The question here is at which biaxial strain in the (0001) plane the density of Li2ZnCdP2 (R3m) reaches 4.13 g/cm³, within 0.01 g/cm³, and we answer it with PBEsol calculations in VASP 6.6.1. Keep in mind, though, that runs are possible at -2, -1, 0, +1 and +2 % and nowhere in between.

We start at 0 %, which gives 4.17 g/cm³. What we have so far is too high. Physics helps here: stretching a crystal usually lowers its density. Following that, the next setting is +1 %, and it gives 4.11 g/cm³. Here the search ends without a setting that works. The target of 4.13 g/cm³ lies between the results for 0 % and +1 %, which are neighbours among the available settings, but neither result is within the tolerance. The closer of the two is +1 %, with 4.11 g/cm³, and a straight line between the two results would reach the target at about +0.7 %.